Finding the pressure that gives Al4GeC2 (R3m) the wanted density

We want to find the pressure at which Al4GeC2 (R3m) has a density of 3.806 g/cm³, give or take 0.020 g/cm³. To find it, we run LDA in CP2K 2026.2. We can only run the calculation at a fixed set of settings, namely 0, 4, 8, 12 and 16 GPa.

At 0 GPa, the first calculation comes out at 3.503 g/cm³. The value so far is too low. We know that pressure raises the density, so the next setting should lie on the side that corrects this. That points to 4 GPa, which gives 3.638 g/cm³.

A straight line through the last two results hits the target at roughly 9.0 GPa. The nearest setting to that is 8 GPa, which gives 3.796 g/cm³. So the result falls within the tolerance, and the search is finished after three runs.